### Selecting from point defects in crystals that contain antimony by change in volume per atom

This entry records a search among 9 point defects in crystals that contain antimony for one with a change in volume per atom of 0.51 %, within 0.10 %. Candidates are calculated one after another with r2SCAN, using VASP 6.6.1.

Earlier calculations give the following distance to the site's neighbours for the candidates:

| candidate | crystal structure | defect | mean distance to neighbours (Å) |
|---|---|---|---|
| Ga3SbAs2 | P3m1 | 16.7% Sn | 2.8160 |
| AlIn2Sb3 | I-4m2 | S-doped, cell of 30 atoms | 2.6880 |
| LiMgSb | half-Heusler | Te-doped, cell of 24 atoms | 2.7413 |
| AlGa2Sb3 | Cm | 8.33% Te | 2.7741 |
| AlIn2SbAs2 | P3m1 | 25% Cd | 2.6791 |
| SrAg4Sb2 | R-3m | Bi-doped, cell of 28 atoms | 3.1435 |
| Ti2SbP | P6_3/mmc | 25% Cd | 3.0008 |
| YSb | zinc blende | Ca-doped, cell of 32 atoms | 3.1407 |
| Mg2InSbN4 | Pmn2_1 | Ge-doped, cell of 32 atoms | 1.8774 |

For point defects in crystals that contain antimony, previous results suggest that the change in volume per atom is mostly larger when the distance to the site's neighbours is larger, and the candidates are chosen with this in mind. The first candidate is Ca-doped YSb, with a change in volume per atom of 0.64 %. Too high, so Ti2SbP with 25% Cd is chosen next for its smaller distance to the site's neighbours of 3.0008 Å. Its result is 0.46 %. This is the crystal that matches 0.51 %, so the search finishes here.